Selecting from crystals that contain cadmium a crystal with a required degree of spin polarisation near the Fermi level

Out of 14 crystals that contain cadmium, I looked for one with a degree of spin polarisation near the Fermi level of 88.74 %, within 3.00 %. Each candidate was calculated in turn using PBE in Quantum ESPRESSO.

Earlier calculations give the volume per atom for every candidate, as shown in the following table.

| candidate | volume per atom (Å³) |
|---|---|
| ZnCd2CuO4 (P3m1) | 14.391 |
| ZnCd2CuO4 (Pm) | 14.266 |
| MnCdO2 (P4/mmm) | 12.496 |
| Cd2CoTeO6 (Fm-3m) | 12.305 |
| CdCo2O3 (I-4m2) | 13.188 |
| CdNiSe2 (R3m) | 24.007 |
| CdNiS2 (R3m) | 20.808 |
| MnCdTe2 (P-3m1) | 26.848 |
| Mn2CdSb (P-6m2) | 21.038 |
| Mn2CdNi (P4/mmm) | 15.128 |
| ZnCdFeNi (Pmm2) | 14.326 |
| CdCoO2 (P4/mmm) | 11.828 |
| Ba2CdOsO6 (Fm-3m) | 14.941 |
| MnCd2Rh (Heusler) | 17.122 |

Previous results indicate that, for crystals that contain cadmium, those with a larger volume per atom tend to have a lower degree of spin polarisation near the Fermi level. I used this to select the candidates.

1. For the first candidate, ZnCdFeNi, the degree of spin polarisation near the Fermi level is 50.44 %.
2. As this is too low, a crystal with a smaller volume per atom was needed, and Cd2CoTeO6, at 12.305 Å³, gives 92.34 %.
3. A linear estimate based on the last two results suggests a volume per atom of about 12.479 Å³. Of the remaining crystals, MnCdO2 (12.496 Å³) lies nearest to this, and its result is 85.89 %.

With 85.89 %, MnCdO2 is close enough to 88.74 %, and the search finished after three runs.